Calculations with PBE, performed in Quantum ESPRESSO 7.5, are used to locate the strain along [010] under uniaxial stress at which Nb4AsP3 (C2) has a mean nearest-neighbour distance of 2.544 Å, within 0.001 Å. Calculations are available only at the following settings: -2.4, -1.2, 0, +1.2 and +2.4 %.

An initial run is made at +1.2 %, and it gives 2.554 Å.
It is well established that stretching a crystal usually moves its atoms apart. As the current result was too high, the setting 0 % was the sensible next choice, and it returned 2.549 Å.
The two latest results, joined by a straight line, suggest about −1.2 %. At −1.2 %, the closest available value, the calculation gives 2.544 Å.
With this result inside the tolerance, the search is complete after three runs.

For reference, all of the runs discussed so far are collected in the following table, in the sequence in which they were made.

```
strain (%)	mean nearest-neighbour distance (Å)
1.2	2.554
0	2.549
-1.2	2.544
```